### Finding a target electron affinity among single layers that contain sulfur

Among 9 single layers that contain sulfur, one with an electron affinity of 6.27 eV, within 0.07 eV, is sought. Calculations use PBEsol in ABINIT, for one candidate at a time.

For each candidate, the band gap is known from earlier work. The table collects these results.

| candidate | band gap (eV) |
|---|---|
| ZrS2 | 0.9 |
| GeSnS4 | 0.9 |
| Hf2TiS6 | 0.5 |
| ZrHf2S6 | 1.1 |
| ZrHf4TiS12 | 0.7 |
| SiS2 | 1.6 |
| GeS2 | 1.4 |
| VReS4 | 1.3 |
| HfSnS4 | 0.3 |

Earlier results for single layers that contain sulfur show that those with a larger band gap mostly have a smaller electron affinity. This guides the choice of candidate. For ZrHf4TiS12, the first candidate, the electron affinity is 5.50 eV. The value falls short of the target. A smaller band gap is called for. HfSnS4 has 0.3 eV and gives 6.27 eV. This crystal meets the target of 6.27 eV. No more candidates need testing.